### Target density of states near the Fermi level within crystals that contain niobium

We want a crystal with a density of states near the Fermi level of 0.21 states/eV per atom, within 0.04 states/eV per atom, from a list of 11 crystals that contain niobium. Method: LDA, program: unnamed code, one candidate per run.

The candidates with their known mean atomic mass:

```
candidate	structure	mean atomic mass (u)
TaNbN2	Imm2	75.47
Ta3Nb3C4	P3m1	86.96
NbPt3	Cu3Au type	169.54
NbS	NiAs type	62.48
Nb2PtIrMo4	Pm	119.61
SrTaNb2O6	Amm2	55.04
Sr2HfNbO6	P4/mmm	54.26
Ta2Nb4C3	C2/m	85.51
NbN	rock salt	53.46
SrNbBiS6	P312	64.65
Sr2TiNbO6	P4/mmm	41.20
```

Earlier results for crystals that contain niobium show that those with a higher mean atomic mass mostly have a higher density of states near the Fermi level, which helps pick the next candidate.

1. Ta2Nb4C3 goes first and gives 0.39 states/eV per atom.
2. Too high, so we chose SrNbBiS6, with a lower mean atomic mass of 64.65 u. It gives 0.43 states/eV per atom.
3. That went the wrong way for SrNbBiS6. Mean atomic mass clearly isn't the whole story, but the search goes on. Since the value exceeds the target, the next candidate is Sr2TiNbO6, whose mean atomic mass is lower at 41.20 u. Its result is 0.20 states/eV per atom.

That matches 0.21 states/eV per atom within the tolerance, so this is our crystal.